The share of Se replaced by S giving Ga2Se5 (C2/m) a lattice parameter c of 8.99 Å (within 0.03 Å) is sought. Each run uses MACE-MPA-0+D3(BJ) in MACE. Runs are available only at 0, 40, 60, 80 and 100 %.

Run 1, at 40 %: 9.08 Å. Above target, direction unknown from one point. Second run at 80 % gives 8.79 Å.

Estimate by straight line: 52 %. Next run at 60 %: 8.99 Å. At 60 %: 8.99 Å. Meets 8.99 Å. Search closed after three runs.